Among 12 crystals of space group Cmmm, we look for one whose Young's modulus comes to 184.1 GPa, with a tolerance of 8.0 GPa. We compute the Young's modulus candidate by candidate, using PBEsol in the unnamed code.

From earlier calculations, I already know the volume per atom of every candidate:

| candidate | volume per atom (Å³) |
|---|---|
| In3Ni2Au | 18.395 |
| Ta5Mo | 17.221 |
| GaIn3Te4 | 28.069 |
| TaW3 | 16.087 |
| MgZnO2 | 12.358 |
| Mn3Cd2Re3Ge4 | 16.827 |
| CaSnS2 | 23.125 |
| TiCo2Mo | 12.508 |
| IrRuO4 | 10.393 |
| In3Ni2Ag | 18.368 |
| In3Ni2Cu | 17.117 |
| CuRuMo2 | 13.852 |

The choice follows a trend from earlier results. In crystals of space group Cmmm, the Young's modulus is mostly lower when the volume per atom is larger.

We start with In3Ni2Au, whose Young's modulus comes out at 119.3 GPa.

This is below the target, so we pick a crystal with a smaller volume per atom next: TaW3, with a volume per atom of 16.087 Å³. It gives 343.0 GPa.

The last two results suggest, by a straight line, a volume per atom of about 17.726 Å³ for the target. Among the candidates left, Ta5Mo (17.221 Å³) is nearest, and its result is 184.4 GPa.

This matches 184.1 GPa within the tolerance, so the search ends here after three runs.